The aim of this search is to find the biaxial strain in the (010) plane at which the strain normal to the plane of CdHg3O4 (Pm) reaches 2.15 %, within 0.20 %. Each run is a PET-MAD-S 1.6+D3(BJ) calculation in UPET. Only the settings -2, -1, +1 and +2 % can be computed.

The starting point is -1 %, and the result there is 1.08 %. The current result is too low. Since a crystal that is stretched in a plane usually gets thinner across it, the next setting is chosen on the side that corrects this, which is -2 %. It gives 2.27 %. With 2.27 % at -2 %, the target is met, and the search ends after two runs.